### The density of Be12Pt (I4/mmm) as a function of strain along [001] under uniaxial stress

I now ask what strain along [001] under uniaxial stress brings the density of Be12Pt (I4/mmm) to 4.62 g/cm³, allowing a tolerance of 0.01 g/cm³. To find out, I carried out a series of AM05 calculations in VASP. The available data are limited to the settings 0, +0.75, +1.5 and +2.25 %.

I started the search at +2.25 %, where the value comes out as 4.56 g/cm³. The value so far is too low. Since stretching a crystal usually lowers its density, I move to +1.5 %, which gives 4.58 g/cm³. A linear estimate from the last two results places the target near 0.00 %. I therefore ran at 0 %, the closest setting available, which gives 4.64 g/cm³. Drawing a straight line through the two most recent points, I expect the target at about +0.50 %. The nearest setting I can use is +0.75 %, giving 4.61 g/cm³. At +0.75 % the result, 4.61 g/cm³, meets the target. The search is therefore complete after four runs.